At what share of Ta replaced by Nb does the formation energy of TaAsO5 (Pnma) come to -1.8661 eV/atom, within 0.0090 eV/atom? To find out, calculations were run with SevenNet-0+D3(BJ) in SevenNet 0.13.0. Calculations are available only at the settings 0, 25, 50, 75 and 100 %.

The search begins at 50 %, where the result is -1.9602 eV/atom. A second point is needed, as the value is too low but one run cannot show which way to go. At 100 %, the result is -1.8663 eV/atom. That result is within the tolerance, and the search is complete after two runs.